At which biaxial strain in the (001) plane does the effective electron mass of CaBrCl (P2/m) reach 0.626 mₑ, within 0.007 mₑ? This question is answered by calculations with PBEsol in VASP. Only the settings -2.4, -1.2, 0, +1.2 and +2.4 % can be used in the calculations.

A first calculation is made at 0 %. The result is 0.642 mₑ. Too high so far. To find out which way the value moves, we try +1.2 % and obtain 0.608 mₑ. No available setting meets the tolerance. The target of 0.626 mₑ falls between the results for the neighbouring settings 0 % and +1.2 %, and the closest result is that of 0 %, namely 0.642 mₑ. Linear interpolation between the two places the target at about +0.6 %.